**Locating a crystal with a given maximum zone-centre phonon frequency without LO shift among crystals of three elements**

Among 15 crystals of three elements, we look for one with a maximum zone-centre phonon frequency without LO shift of 621.96 cm⁻¹, within 20.00 cm⁻¹. Each candidate is calculated in turn, using MACE-MPA-0 in MACE. The following table collects the volume per atom of the candidates, as found in earlier calculations.

| candidate | volume per atom (Å³) |
|---|---|
| MgZn5S6 (R3) | 20.7 |
| B6Sb5As (Cm) | 17.8 |
| GaAuS2 (I-42d) | 21.8 |
| CuSnO2 (Pm) | 13.7 |
| TiGe2O6 (I4/mmm) | 9.3 |
| CoNiCu (P3m1) | 11.3 |
| Zr4Hf3Pb (Pmm2) | 23.1 |
| CrAl2N3 (Pmmn) | 8.5 |
| TaNbS5 (I4mm) | 35.1 |
| Th2ZrO6 (P-3m1) | 13.7 |
| Ca3GaO (Pm-3m) | 22.2 |
| ZrV2N3 (C2/m) | 10.1 |
| AlCuMo (Imma) | 13.6 |
| Sc6In2O (Fm-3m) | 20.4 |
| Zr3HfS8 (Pmmm) | 20.4 |

Among crystals of three elements, a larger volume per atom has mostly gone together with a lower maximum zone-centre phonon frequency without LO shift in earlier results, and we use this to choose. We start with Th2ZrO6, whose maximum zone-centre phonon frequency without LO shift comes out as 591.99 cm⁻¹. The result lies below the target. We therefore move to CoNiCu, with a smaller volume per atom of 11.3 Å³, and obtain 244.88 cm⁻¹. The result for CoNiCu runs against the guide and away from the target, which shows that the volume per atom alone does not settle the matter. The search continues. To bring the value up, we pick CrAl2N3, whose volume per atom of 8.5 Å³ is smaller. This yields 655.42 cm⁻¹. A linear estimate based on the last two results suggests a volume per atom of about 8.7 Å³. We therefore calculate TiGe2O6, whose volume per atom of 9.3 Å³ is the nearest remaining, and find 625.21 cm⁻¹. That matches 621.96 cm⁻¹ within the tolerance, so this crystal is the one sought, found after four runs.